Problem: find the pressure for which the calculated mean nearest-neighbour distance of Al2PN (P3m1) lies within 0.002 Å of 2.002 Å. Method: vdW-DF3-opt1, in Quantum ESPRESSO 7.5. Only the following settings are available for runs: 0, 2.5, 5 and 7.5 GPa.

We begin at 2.5 GPa and obtain 2.022 Å. The value so far is too high. Since pressure usually brings the atoms closer together, the next setting should be 5 GPa. The run at 5 GPa gives 2.011 Å. From a straight line through the last two points we estimate 7.0 GPa. The closest setting available is 7.5 GPa, giving 2.001 Å. That is within the tolerance, and the search is complete.